**Step by step: setting the mean nearest-neighbour distance of Si3Ge3N8 (Pm) with the biaxial strain in the (001) plane**

At which biaxial strain in the (001) plane does the mean nearest-neighbour distance of Si3Ge3N8 (Pm) reach 1.7583 Å? We allow a tolerance of 0.0006 Å and find the answer with PBEsol calculations in the unnamed code. We cannot choose any setting we like here. The only ones we can run are -2.25, -1.5, -0.75 and 0 %.

The first run, at 0 %, gives 1.7622 Å. Let us use what we know from physics. The current value is too high, and stretching a crystal usually moves its atoms apart. That points us toward -1.5 %, and the calculation gives 1.7542 Å. The last two runs define a straight line, and that line reaches the target near -0.73 %. The closest setting on offer is -0.75 %. It gives 1.7582 Å. This is within the tolerance, so we stop. In total the search needed three runs.